To establish the biaxial strain in the (001) plane that gives K2Au3 (Immm) a volume per atom of 28.3 Å³ (tolerance 0.1 Å³), a series of r2SCAN calculations was performed with VASP. Runs are available at 0, +1.2, +2.4 and +3.6 % and at no other settings.

An initial calculation at +1.2 % returned 27.5 Å³. The current result was too low, and given that stretching a crystal usually gives it more volume, the appropriate next setting was +3.6 %. This run returned 28.3 Å³. The result is within the tolerance, and no further runs were needed. In total the search took two runs.